At which strain along [1-100] under uniaxial stress does the transverse strain of BaSi2 (P6/mmm) reach 0.188 %, within 0.040 %? Calculations with MACE-MPA-0 in MACE 0.3.16 answer this. Settings other than -1, -0.5, +0.5 and +1 % are not available.

The first run, at +1 %, gives −0.363 %. So far the value is too low, and a crystal that is stretched in one direction usually shrinks across it. This points to −0.5 %, which gives 0.187 %. This meets the target within the tolerance, and no further runs are needed.